I search for the thickness of a film with (100) faces that gives Li2VAlO4 (Pmmn) an ionisation energy of 2.49 eV (tolerance 0.01 eV), calculating with PBEsol in the unnamed code. My calculations are restricted to 4, 6, 8.1 and 10.1 Å, so the answer has to come from those runs.

Starting point: 8.1 Å, giving 2.54 eV. That is too high, and one run does not tell me which way to move, so I try 4 Å next. It gives 2.68 eV. Wrong direction. Next run at 10.1 Å, on the other side: 2.49 eV. That is inside the tolerance, and I need no further runs.